Task: find the biaxial strain in the (001) plane that gave AlGa2As2P (I-4m2) a band gap of 1.00 eV, to within 0.02 eV. The calculations were done with PBEsol in FLEUR MaX-R8.1. We took the crystal structures as previously relaxed with PBE. Calculations were limited to the settings 0, +1, +2 and +3 %.

The first run, at +1 %, gave 0.88 eV. As the first value was too low and its trend unknown, a second run was made at 0 %, which gave 1.01 eV.

With the result inside the tolerance around the target of 1.00 eV, the search finished after two runs. Had we wanted exactly 1.00 eV, interpolation between the runs suggested a setting of about +0.08 %.